Target: a density of 5.746 g/cm³ for Ba2SrTi3O9 (Cmmm), within 0.004 g/cm³, set by strain along [100] under uniaxial stress. Runs use rigid-ion Morse in LAMMPS. Calculations are available only at -1.6, -0.8, 0, +0.8 and +1.6 %.

Starting at 0 % gives 5.721 g/cm³.

With the value too low and given that stretching a crystal usually lowers its density, the next run uses -0.8 %. It gives 5.744 g/cm³.

The result is within the tolerance, so the search stops here, after two runs.